This section follows a search for the share of Se replaced by Te that gives GaIn3Se4 (single layer) a lattice parameter b of 7.3108 Å, within 0.0200 Å, the lattice parameter b being calculated with SevenNet-l3i5+D3(BJ) in SevenNet. At our disposal are runs at the settings 0, 25, 50, 75 and 100 % and at no others, and it is within this set that the answer has to be found.

At 50 %, the starting point, the result is 7.0591 Å.

The value is below the target, and a single run leaves open which way to go. A further run is therefore made at 0 %, with the result 6.8978 Å.

Going the other way, since the last step led away from the target, we try 75 % and obtain 7.1723 Å.

The last step went the right way but not far enough, so the next run goes further, to 100 %. It gives 7.3193 Å.

This lies within the tolerance, and the search ends here.

For reference, the table below lists every run discussed so far, arranged in the sequence in which each was made.

| share replaced (%) | b (Å) |
|---|---|
| 50 | 7.0591 |
| 0 | 6.8978 |
| 75 | 7.1723 |
| 100 | 7.3193 |